Goal: find the strain along [0001] under uniaxial stress at which the volume per atom of GaInSbP (R3m) equals 28.374 Å³ to within 0.010 Å³. Method: PET-OMat-S calculations in UPET 0.3.1. Runs can be done at -2.4, -1.6, -0.8 and 0 %, and at no other setting.

We start at 0 %. The result is 28.440 Å³. At this point the result is too high. It is known that stretching a crystal usually gives it more volume. Applying this, the next setting is -1.6 %, and the run gives 28.293 Å³. The linear estimate from the last two runs is about -0.72 %. At -0.8 %, the nearest available setting, the result is 28.368 Å³. This lies within the tolerance around the target, and the search is complete after three runs.